Which of 13 crystals that contain bismuth has a minimum direct gap of 2.267 eV, within 0.100 eV? To find out, the minimum direct gap is calculated with HSE06@PBE in GPAW 26.7.0 for one candidate at a time. Geometries were taken from an earlier relaxation with PBEsol.

The table below lists the mean atomic mass of each candidate, which is already known.

| candidate | structure | mean atomic mass (u) |
|---|---|---|
| LaBi3O8 | Cm | 74.5 |
| LuAl2BiO6 | P4/mmm | 53.4 |
| LiSn2BiO6 | R3 | 54.9 |
| LaAl2BiO6 | P4/nbm | 49.8 |
| Pb2Bi2Te5 | Cm | 163.4 |
| BiF3 | Pnma | 66.5 |
| Bi2SeO2 | I4/mmm | 105.8 |
| Sr3BiN | Pm-3m | 97.2 |
| LaAl2BiO6 | R32 | 49.8 |
| K4AgAuBiSb | Cm | 99.0 |
| LuBi2ClO4 | P4/mmm | 86.5 |
| Bi4PClO4 | C2/m | 96.6 |
| KZr2BiO6 | P4/mmm | 52.7 |

In the search that follows, one guide is the trend seen earlier for crystals that contain bismuth: where the mean atomic mass is higher, the minimum direct gap is mostly smaller. A first calculation, for BiF3, yields a minimum direct gap of 6.736 eV. The result lies above the target. The next candidate therefore has a higher mean atomic mass, namely Pb2Bi2Te5 at 163.4 u, and gives 0.443 eV. This is too low, so a crystal with a lower mean atomic mass comes next: Bi2SeO2, with 105.8 u. It gives 2.236 eV. With this result inside the tolerance, the search among the crystals stops here.